# Solution sheet: share of Ge replaced by Si and the volume per atom of BaAlGe (P-6m2)

Goal: the share of Ge replaced by Si where BaAlGe (P-6m2)'s volume per atom comes to 28.210 Å³, within 0.030 Å³. Calculations are done with r2SCAN in GPAW 26.7.0. Runs are possible only at 0, 33.3, 66.7 and 100 %.

First run: 0 %. Result: 28.637 Å³. The first run sat at an end of the range. Its value was too high. So only the settings on one side are left. We try 33.3 % next and get 28.420 Å³.

From the last two runs, a straight line puts the target at about 66 %. The nearest setting is 66.7 %. There we get 28.209 Å³. This meets the target 28.210 Å³. No further runs are needed.